The strain along [100] under uniaxial stress at which BaMgTe2O7 (Ama2) reaches a target density

At which strain along [100] under uniaxial stress does the density of BaMgTe2O7 (Ama2) come to 5.439 g/cm³, within 0.006 g/cm³? Calculations with PBE in GPAW 26.7.0 are used to answer this. Calculations are available only at the following settings: -3, -1.5, 0, +1.5 and +3 %.

At -3 %, the first run yields 5.498 g/cm³.

It is known that stretching a crystal usually lowers its density. With the current value too high, the next run therefore uses 0 % and returns 5.435 g/cm³.

That is close enough to 5.439 g/cm³, and no further runs are made. In total two runs were needed.

By interpolation, the value would be exactly 5.439 g/cm³ at about -0.19 %.